The question is at what biaxial strain in the (001) plane the mean nearest-neighbour distance of Ni4Si3Ge (Amm2) equals 2.2871 Å, give or take 0.0020 Å. Each run is an LDA calculation in CP2K. Only a fixed set of settings can be run here: -0.75, 0, +0.75 and +1.5 %.

At 0 %, the result is 2.2981 Å. That is too high. One run alone does not tell which way to go, so the next is at +1.5 %. It gives 2.2779 Å.

Going by a straight line through the last two results, the target should be near +0.82 %. At +0.75 %, the nearest setting, we get 2.2875 Å. This meets the target, and we stop.